At which biaxial strain in the (11-20) plane does the density of KNbO3 (R3m) reach 4.87 g/cm³, to within 0.01 g/cm³? We answer this with r2SCAN calculations in the unnamed plane-wave code. Keep in mind that runs can be done only at -4.5, -3, -1.5 and 0 %.

Starting at -1.5 %, we get 4.68 g/cm³. The value so far is too low. Since stretching a crystal usually lowers its density, the next run uses -4.5 %, which gives 4.87 g/cm³. This is within the tolerance, so the search ends here.